## Identifying, among crystals of space group Cm, a crystal with a given mean nearest-neighbour distance

Which of 14 crystals of space group Cm comes to a mean nearest-neighbour distance of 1.93 Å, within 0.02 Å, was determined through successive PBEsol calculations in VASP, one candidate per run. For all candidates, the mean atomic mass is known beforehand, as shown below.

| candidate | mean atomic mass (u) |
|---|---|
| Ru8Si7Ge | 67 |
| Si5Ge7 | 54 |
| KLi3Tl2I3Br3 | 91 |
| Mg2CdGeO4 | 37 |
| AlGa4BN6 | 33 |
| Zr3Ti3N4 | 47 |
| Ga4SbAs2P | 73 |
| Al4Te2SeS | 59 |
| Ga4InP5 | 55 |
| VSi5SnC5 | 31 |
| HfTiW2N4O4 | 60 |
| AlSbP2 | 53 |
| Mg4GeSnSe4O4 | 48 |
| MgCdS2 | 50 |

For crystals of space group Cm, earlier calculations indicate that the mean nearest-neighbour distance is mostly larger where the mean atomic mass is higher. The search made use of this. The search begins with Ru8Si7Ge, which gives 2.44 Å. As the value is above the target, Mg2CdGeO4 is chosen next for its lower mean atomic mass of 37 u, and it gives 2.05 Å. The result lies above the target, and the search moves to a lower mean atomic mass. For VSi5SnC5 (31 u) the calculation yields 1.94 Å. Its result meets the target of 1.93 Å within the tolerance, which identifies it as the crystal sought.